Calculations with PBE in VASP 6.6.1 are made, candidate by candidate, to find which of 12 films that contain tellurium reaches an ionisation energy of 4.731 eV within 0.040 eV.

The table below lists the band gap of each candidate, taken from earlier calculations.

```json
[
  {"candidate": "MgCd3HgTe5(100)", "crystal structure": "Imm2", "film": "7.0 Å", "band gap (eV)": 1.247},
  {"candidate": "As2Te3(100)", "crystal structure": "C2/m", "film": "20.9 Å", "band gap (eV)": 0.504},
  {"candidate": "GeTe(11-20)", "crystal structure": "R3m", "film": "8.4 Å", "band gap (eV)": 0.687},
  {"candidate": "Sc2GeTe3Se(100)", "crystal structure": "Imm2", "film": "8.7 Å", "band gap (eV)": 0.493},
  {"candidate": "MnCdTe2(11-20)", "crystal structure": "R3m", "film": "9.2 Å", "band gap (eV)": 0.471},
  {"candidate": "Sb4Te5Se(010)", "crystal structure": "Cm", "film": "8.5 Å", "band gap (eV)": 0.923},
  {"candidate": "SnTe(110)", "crystal structure": "rock salt", "film": "9.1 Å", "band gap (eV)": 0.576},
  {"candidate": "HgTe(10-10)", "crystal structure": "P3_121", "film": "5.5 Å", "band gap (eV)": 0.203},
  {"candidate": "Zn5Te2Se2S(11-20)", "crystal structure": "R3m", "film": "8.3 Å", "band gap (eV)": 1.736},
  {"candidate": "CdHg4TeSe4(010)", "crystal structure": "Imm2", "film": "4.5 Å", "band gap (eV)": 1.023},
  {"candidate": "Zn2TeSe(11-20)", "crystal structure": "P3m1", "film": "6.3 Å", "band gap (eV)": 2.053},
  {"candidate": "ZnCd2Te3(100)", "crystal structure": "I-4m2", "film": "6.9 Å", "band gap (eV)": 1.456}
]
```

The choice is guided by earlier results for films that contain tellurium, in which a larger band gap mostly came with a higher ionisation energy.

The first candidate is Sc2GeTe3Se(100), with a calculated ionisation energy of 4.669 eV. With the result too low, SnTe(110) is calculated next, as its band gap of 0.576 eV is larger. The value obtained is 4.524 eV. A step away from the target is seen for SnTe(110), against the rule of thumb. The band gap is thus not all that matters. The search is resumed. A larger band gap is sought because the last value is too low. The candidate Sb4Te5Se(010) (0.923 eV) is taken and gives 4.947 eV. A straight-line estimate through the last two results gives a band gap of about 0.746 eV. The nearest remaining candidate, GeTe(11-20) at 0.687 eV, yields 4.748 eV. This result is close enough to 4.731 eV, and the crystal is taken as the one sought. In total, four runs were made.